The target is a minimum direct gap of 8.576 eV for SiO2 (rutile), within 0.040 eV. The setting to vary is the biaxial strain in the (001) plane. Each run uses PBE0@PBE in GPAW. The geometry of each crystal was first relaxed with PBEsol. The available settings are -1.5, 0, +1.5 and +3 %. No others can be used.

The first run is at 0 %. It gives 8.261 eV.

The value lies below the target. The direction is not yet known. So we try +1.5 %, which gives 8.004 eV.

From the last two runs, a straight line gives about -1.8 %. We take -1.5 %, the nearest setting. It returns 8.549 eV.

That lies within the tolerance. The search took three runs.